It is to be determined at which share of Cl replaced by Br the density of KCl (rock salt) is 2.42 g/cm³, with a tolerance of 0.04 g/cm³. PBEsol calculations in the unnamed code are used for this. Only the settings 0, 25, 50, 75 and 100 % are available for the runs.

A first run was made at 0 %, giving 2.03 g/cm³. The first run was made at an end of the available range, and the value obtained was too low. Only settings on one side therefore remain, and 50 % is used next. A value of 2.44 g/cm³ is obtained. The result lies within the tolerance of the target, and no further runs are made. In total, two runs were required.